Target: an in-plane stress of −1.057 GPa for ScSb3Te2Se4 (R3m), within 0.100 GPa, set by biaxial strain in the (0001) plane. Runs use LDA in CP2K. The accessible settings are limited to -1, -0.5, +0.5 and +1 %.

A first run at +1 % yields 0.923 GPa. With the value too high and given that more stretching needs more tensile stress, the next run uses +0.5 %. It gives 0.470 GPa. The last two runs, joined by a straight line, reach the target at about −1.19 %. The run at −1 %, the nearest setting, yields −0.997 GPa. The target −1.057 GPa is met within the tolerance, which ends the search after three runs.

The following table collects each run described, in chronological order.

| strain (%) | in-plane stress (GPa) |
|---|---|
| 1 | 0.923 |
| 0.5 | 0.470 |
| −1 | −0.997 |